The question was which biaxial strain in the (001) plane gave AlGaIn2P4 (P-4m2) an in-plane stress of −1.08 GPa, within 0.10 GPa. It was answered with calculations using PET-OMat-S in UPET. Runs were possible only at the following settings: -1, -0.5, +0.5 and +1 %.

The first run, at +0.5 %, gave 0.51 GPa.

At this point the result was too high. It is known that more stretching needs more tensile stress. The search therefore moved to −1 %, which gave −1.07 GPa.

With the result within the tolerance around the target of −1.08 GPa, the search was complete after two runs.